Screening crystals of space group R3m for a given maximum zone-centre phonon frequency without LO shift

Which of 12 crystals of space group R3m has a maximum zone-centre phonon frequency without LO shift of 1032 cm⁻¹, within 20 cm⁻¹? The maximum zone-centre phonon frequency without LO shift is calculated with PBE+D3(BJ) in VASP 6.6.1, one candidate at a time.

Previous calculations provide the following mean nearest-neighbour distance for the candidates.

| candidate | mean nearest-neighbour distance (Å) |
|---|---|
| SbAsSe3 | 2.7361 |
| BiAsTeSe2 | 2.8070 |
| TaBiC2 | 2.1212 |
| GaInSe3 | 2.5159 |
| ScSbTe2S | 2.8105 |
| GaInTe2 | 2.6972 |
| BaSiN2 | 1.9349 |
| GaInS2 | 2.4415 |
| GaInSe2 | 2.5717 |
| PtTeS | 2.5794 |
| Sc2Te2Se | 2.7729 |
| ScSbTeSe2 | 2.7914 |

The choice of the next candidate follows a trend from earlier results for crystals of space group R3m: where the mean nearest-neighbour distance is larger, the maximum zone-centre phonon frequency without LO shift is mostly lower.

For ScSbTeSe2, the first candidate, the maximum zone-centre phonon frequency without LO shift is 257 cm⁻¹. This is too low, so the next candidate has a smaller mean nearest-neighbour distance: BaSiN2, with 1.9349 Å. It gives 1026 cm⁻¹. This crystal is the one sought, and the search stops after two runs.